The goal is a band gap of 4.322 eV for BaBr2 (Pnma), with a tolerance of 0.040 eV. We vary the thickness of a film with (001) faces and calculate each case with PBEsol in GPAW. The choice is restricted. Runs are possible at 4.9, 9.9, 14.8 and 19.7 Å, and not at values in between.

The search begins at 19.7 Å, and this run gives 4.238 eV. The opening run, at one extreme of the settings, fell short of the target. Because of this, only settings on one side are left. We try 9.9 Å next and obtain 4.557 eV. The target lies between the results at 9.9 Å and at 19.7 Å. So the next run is at 14.8 Å, between the two. It gives 4.350 eV. That is close enough to 4.322 eV, and we can stop here.